Which of 12 crystals that contain gallium has an effective electron mass of 0.126 mₑ, to within 0.020 mₑ? To answer this, the effective electron mass is calculated with PBEsol in the unnamed code for one candidate at a time.

The candidates, together with their band gaps from earlier calculations, are listed below.

<table>
<tr><th>candidate</th><th>band gap (eV)</th></tr>
<tr><td>YGaN2 (R-3m)</td><td>1.437</td></tr>
<tr><td>YSc2Ga2N5 (R-3m)</td><td>0.891</td></tr>
<tr><td>Ga2BP3 (Imm2)</td><td>0.665</td></tr>
<tr><td>AlGa4InAs6 (Cm)</td><td>0.459</td></tr>
<tr><td>Y3Ga2InN6 (P3m1)</td><td>0.933</td></tr>
<tr><td>Al3GaInAs5 (R3m)</td><td>0.470</td></tr>
<tr><td>Al2Ga2InAs5 (Imm2)</td><td>0.647</td></tr>
<tr><td>Zn3GaInO6 (R3m)</td><td>1.002</td></tr>
<tr><td>Al6GaBP8 (F-43m)</td><td>1.023</td></tr>
<tr><td>Al3GaInP5 (R3m)</td><td>1.037</td></tr>
<tr><td>Al2Ga4SbP5 (Pm)</td><td>0.520</td></tr>
<tr><td>Li3Al2GaO6 (C2/m)</td><td>5.178</td></tr>
</table>

Among crystals that contain gallium, a larger band gap has in earlier results mostly gone together with a larger effective electron mass. The search draws on this tendency. The search begins with Al6GaBP8, whose effective electron mass is calculated to be 0.565 mₑ. Since the value exceeds the target, the next candidate should have a smaller band gap. The choice falls on AlGa4InAs6 (0.459 eV), which gives 0.031 mₑ. A linear estimate from the last two results suggests a band gap of roughly 0.559 eV. Among the candidates left, Al2Ga4SbP5 (0.520 eV) is nearest, and its calculation yields 0.129 mₑ. This identifies the crystal sought, and the search concludes after three runs.